## Target minimum direct gap: a search through crystals that contain silver

Among 13 crystals that contain silver, one with a minimum direct gap of 0.76 eV is sought. The tolerance is 0.06 eV. Calculations use PBEsol in SIESTA 5.4.2 and cover one candidate per run. Structures were not relaxed in this step. They had been relaxed beforehand with PBE. For each candidate, the mean atomic mass is already known. It is given below.

\begin{tabular}{lrr}
\hline
candidate & structure & mean atomic mass (u) \\
\hline
TaNbAg2O6 & C2 & 58.56 \\
Cu7AgO4 & R-3m & 51.39 \\
LiTa2AgO6 & Cmmm & 57.27 \\
Li3AgBrCl3 & I4mm & 39.37 \\
AgReS4 & I4\_1/amd & 70.39 \\
LiAgF2 & Pmn2\_1 & 38.20 \\
LaTa2AgO7 & I-4m2 & 65.52 \\
Ag2BrCl & Imma & 82.77 \\
Ag2GeS3 & Cmc2\_1 & 64.09 \\
LaAgSO & P4/nmm & 73.71 \\
Mn2InAgTe4 & I-42m & 105.37 \\
TaNbAg2O6 & R3 & 58.56 \\
AgBS2 & I-42d & 45.70 \\
\hline
\end{tabular}

Guide for the search: earlier results for crystals that contain silver. In these, the minimum direct gap is mostly smaller where the mean atomic mass is higher. LiTa2AgO6 is calculated first. It gives 1.51 eV. The value lies above the target. So the next candidate should have a higher mean atomic mass. LaAgSO is chosen, at 73.71 u. Its result is 1.33 eV. The last result is too high. A crystal with a higher mean atomic mass is next. This is Ag2BrCl, with a mean atomic mass of 82.77 u. It gives 0.75 eV. The condition is fulfilled by this crystal. No further candidates are examined.